This brief records a search among 13 crystals of space group P3m1 for a volume per atom of 27.707 Å³ (tolerance 0.500 Å³). Each candidate is calculated in turn with CP2K at the LDA level.

The table below gives the known mean atomic mass for every candidate.

| candidate | mean atomic mass (u) |
|---|---|
| CdHgS2 | 94 |
| Ga6AsP2N3 | 50 |
| AlB3N4 | 14 |
| Ga2In4As5P | 84 |
| Zn5CdS3O3 | 49 |
| LaAlAsP | 68 |
| Si4Ge7Sn5 | 76 |
| Al6As3P2N | 39 |
| CuAsPCl | 51 |
| GaGe2BiTe5 | 118 |
| GaInAsP | 73 |
| MgCdHgTe3 | 120 |
| In3AsPN | 77 |

Among crystals of space group P3m1, a higher mean atomic mass has in earlier results mostly gone together with a larger volume per atom. The search makes use of this tendency.

AlB3N4 is calculated first. Its volume per atom is 6.815 Å³. Being too low, the last result points to a higher mean atomic mass. GaGe2BiTe5, with 118 u, is calculated next and gives 27.516 Å³. This crystal therefore meets the requirement, and the search concludes after two runs.